The aim is to identify, among 11 crystals that contain gallium, a crystal whose bulk modulus is 164.8 GPa within 6.0 GPa. Calculations with PBE in the unnamed code are performed on one candidate at a time.

The table below lists the mean nearest-neighbour distance of every candidate, taken from earlier calculations.

| candidate | mean nearest-neighbour distance (Å) |
|---|---|
| Sc4GaN5 (R-3m) | 2.2262 |
| Ga2HgS4 (P-42m) | 2.3596 |
| YGaIn2O6 (R3) | 2.0843 |
| GaInSbAs (I2_12_12_1) | 2.6141 |
| MgGa2O4 (R3m) | 1.9561 |
| Al2Ga3InN6 (Cm) | 1.9412 |
| AlGaAg2S4 (I-4) | 2.3575 |
| GaIn5P6 (P31m) | 2.4984 |
| AlGa2InO6 (R3) | 1.9489 |
| Al2GaAs3 (Imm2) | 2.4813 |
| Al2Ga2Sb3As (Fmm2) | 2.5784 |

Prior results for crystals that contain gallium suggest that the bulk modulus is mostly lower where the mean nearest-neighbour distance is larger, and the search makes use of this relation.

1. For AlGa2InO6, the first candidate, the bulk modulus is found to be 184.3 GPa.
2. Since the value exceeds the target, the search turns to a crystal with a larger mean nearest-neighbour distance, namely MgGa2O4 (1.9561 Å). The result is 161.9 GPa.

With this value the search is complete, as this crystal meets the requirement.